We look for a crystal with a minimum direct gap of 1.43 eV, within 0.08 eV. There are 12 crystals of space group Amm2 that contain nitrogen to choose from. Each candidate is calculated on its own, with LDA in GPAW. Before these calculations, the structures were relaxed with a different method, rev-vdW-DF2.

We already know the mean atomic mass of all candidates. The table gives it.

\begin{tabular}{lr}
\hline
candidate & mean atomic mass (u) \\
\hline
AlB2N3 & 15.1 \\
MoSiBr4N2 & 59.0 \\
MoSiN2Cl4 & 36.7 \\
MoSiH4N2 & 19.5 \\
AlB5N6 & 13.8 \\
HgAsI2N & 108.7 \\
HgSbI2N & 118.0 \\
InB7N8 & 18.9 \\
InBN2 & 38.4 \\
ScB7N8 & 14.5 \\
HgPI2N & 99.9 \\
MoSiN2F4 & 28.5 \\
\hline
\end{tabular}

Among crystals of space group Amm2 that contain nitrogen, the minimum direct gap is mostly smaller where the mean atomic mass is higher. This is known from earlier results. We choose candidates with it in mind.

First we calculate ScB7N8. Its minimum direct gap is 1.66 eV. Too high. We move to a higher mean atomic mass and choose MoSiH4N2, whose mean atomic mass is 19.5 u. The result is 1.50 eV. This is the crystal we were looking for.